### Identification of a crystal with a specified entropy at 298 K among crystals of two elements

An entropy at 298 K of 18.4 J/(K·mol of atoms), within 0.7 J/(K·mol of atoms), is to be found among 15 crystals of two elements. Calculations with PBEsol in VASP are carried out for one candidate at a time.

The mean nearest-neighbour distance of each candidate is known from earlier calculations and is listed in the table below.

| candidate | mean nearest-neighbour distance (Å) |
|---|---|
| Cr3Mo (Fm-3m) | 2.51 |
| Ca2Ge (antifluorite) | 3.08 |
| PtIr (P4/mmm) | 2.74 |
| MgPd3 (Cu3Au type) | 2.76 |
| OsSe2 (Pa-3) | 2.47 |
| TaV (CsCl type) | 2.71 |
| CsF (rock salt) | 2.98 |
| LiPd (WC type) | 2.61 |
| TiSi (Cmcm) | 2.46 |
| PtS (P4_2/mmc) | 2.31 |
| CaSi2 (CdI2 type) | 2.59 |
| LaAl2 (cubic Laves) | 3.01 |
| Ga2O3 (C2/m) | 1.87 |
| FeTe2 (Pa-3) | 2.55 |
| Ta2Si (I4/mcm) | 2.59 |

The selection makes use of the observation, from earlier results for crystals of two elements, that a larger mean nearest-neighbour distance is mostly accompanied by a higher entropy at 298 K.

The calculation is first performed for OsSe2, yielding an entropy at 298 K of 28.2 J/(K·mol of atoms). The value is too high. The next candidate is therefore Ga2O3, whose mean nearest-neighbour distance is smaller, at 1.87 Å, and for which 18.0 J/(K·mol of atoms) is obtained. Since this value lies within the tolerance, the crystal is identified as the one that was sought, two runs having been made in all.